Worked example: which biaxial strain in the (001) plane yields the wanted maximum zone-centre phonon frequency without LO shift for Zn2SeS (P-4m2)

The maximum zone-centre phonon frequency without LO shift of Zn2SeS (P-4m2) depends on the biaxial strain in the (001) plane. We look for the biaxial strain in the (001) plane at which it equals 266.44 cm⁻¹, within 0.70 cm⁻¹. All runs use PBE in VASP 6.6.1. The calculations are limited to the settings 0, +1, +2 and +3 %.

Step 1: run at 0 %. The value is 270.44 cm⁻¹. The first setting lies at the end of the range. Its value is too high. So the search continues on the one side that is left, with +1 %. This gives 266.08 cm⁻¹. This is within the tolerance. The search ends here. For exactly 266.44 cm⁻¹, interpolation between the runs suggests about +0.92 %.